At what biaxial strain in the (0001) plane does the volume per atom of Ti2TaW3 (P3m1) reach 15.965 Å³, to within 0.020 Å³? This question is addressed here by calculations with PBEsol in SIESTA 5.4.2. The set of settings at which calculations were possible is limited to -0.8, 0, +0.8 and +1.6 %.

The first calculation, at 0 %, gives 16.081 Å³. Given that the present result is too high, and given that stretching a crystal usually gives it more volume, the appropriate next setting is -0.8 %. It gives 15.961 Å³. This value meets the target of 15.965 Å³ within the tolerance, so no further runs are required. The runs, when interpolated, suggest that the value would equal 15.965 Å³ exactly at about -0.773 %.